**Finding the biaxial strain in the (001) plane at which SrO (rock salt) reaches a target band gap**

At which biaxial strain in the (001) plane does the band gap of SrO (rock salt) come to 3.069 eV, within 0.007 eV? This was determined from PBEsol calculations in Quantum ESPRESSO. Only the settings 0, +0.75, +1.5 and +2.25 % are accessible in the present set of runs.

Starting from 0 %, we obtain 3.205 eV. +1.5 % was tried next, because the first run, made at the end of the range of settings, gave a value that was too high and left candidates on one side only. It gave 3.111 eV. The linear estimate from the last two runs is about +2.17 %. Choosing the nearest setting, +2.25 %, gives 3.065 eV. This meets the target: at +2.25 %, the value is 3.065 eV, after three runs in total.